Which pressure gives B2AsN (P-4m2) a lattice parameter c of 4.247 Å within 0.003 Å? Runs with PET-OMat-S in UPET answer this. Of all settings, only 0, 3, 6 and 9 GPa can be used for runs.

Starting at 6 GPa, the result is 4.226 Å. 3 GPa comes next, because the value is too low and pressure usually shortens the lattice parameters. It yields 4.245 Å. That matches 4.247 Å within tolerance, and the search stops here, after two runs.